We look for the biaxial strain in the (001) plane that brings the mean nearest-neighbour distance of Al3Co2Cu (C2/m) to 2.4394 Å (tolerance 0.0020 Å), calculating with PET-OMat-S in UPET. The choice is limited to -3.6, -2.4, -1.2 and 0 %. Settings in between can't be run.

We start at 0 % and get 2.4827 Å. We are too high at the moment. Since stretching a crystal usually moves its atoms apart, -2.4 % is the sensible next step. It comes out at 2.4570 Å. Drawing a straight line through the last two results gives roughly -4.0 %. The nearest setting we can use is -3.6 %, and it gives 2.4386 Å. Close enough to the target of 2.4394 Å. The search ends after three runs.